This memo tracks a search over 14 crystals that contain boron. Target minimum direct gap: 1.469 eV, within 0.100 eV. Runs use rSCAN in GPAW, one crystal at a time. The input structures had already been relaxed using PBEsol. Known mean atomic mass for all candidates:

```
candidate	mean atomic mass (u)
AlBPN (P3m1)	20.7
Na3BS3 (C2/c)	25.1
AlBN2 (P3m1)	16.5
AlB3AsP3 (P3m1)	28.4
BP (zinc blende)	20.9
YAl4BN6 (P3m1)	24.3
YGa4BN6 (P3m1)	38.6
InBN2 (P-4m2)	38.4
AlGa2BN4 (P-42m)	29.2
CuAgB2H8 (P3m1)	16.8
LiAgB2H8 (P3m1)	12.0
BP (wurtzite)	20.9
AlB2AsP2 (I-4m2)	30.9
KAgB2H8 (P3m1)	14.7
```

In earlier results for crystals that contain boron, mean atomic mass and minimum direct gap mostly move in opposite directions. A higher mean atomic mass points to a smaller minimum direct gap. The next candidate is picked on that basis. First candidate: LiAgB2H8. Its minimum direct gap is 3.881 eV. Too high. We choose AlB3AsP3, with a higher mean atomic mass of 28.4 u. It gives 1.435 eV. This is the crystal in question, and the search is done.